The question is which of 12 crystals of three elements has a mean nearest-neighbour distance equal to 2.846 Å to within 0.030 Å. Candidates are calculated one after another with PBEsol, using VASP.

For guidance, the previously known mean atomic mass of each candidate is listed.

```
candidate          mean atomic mass (u)
Ti3InGe (Pm-3m)                    66.2
Mn2TeSe (P-4m2)                    79.1
Zn3Cd2O5 (Imm2)                    50.1
CaPdF6 (R-3)                       32.6
TaNb7P8 (Fmm2)                     67.4
Co3PdPt3 (R3)                     124.1
MnPt2Sn (Heusler)                 141.0
CsCuI3 (C222_1)                   115.4
Nb3AlCu2 (P4/mmm)                  72.1
NaCrO2 (R-3m)                      26.7
Mn2InB2 (Cmmm)                     49.3
NiAuO2 (R-3m)                      71.9
```

Among crystals of three elements, a higher mean atomic mass has mostly gone with a larger mean nearest-neighbour distance in earlier results. The next candidate is chosen on this basis.

Starting with Ti3InGe, the calculation yields a mean nearest-neighbour distance of 2.525 Å. The value is too low. CsCuI3, with its higher mean atomic mass of 115.4 u, is calculated next and yields 2.847 Å. This crystal meets the criterion, which concludes the search.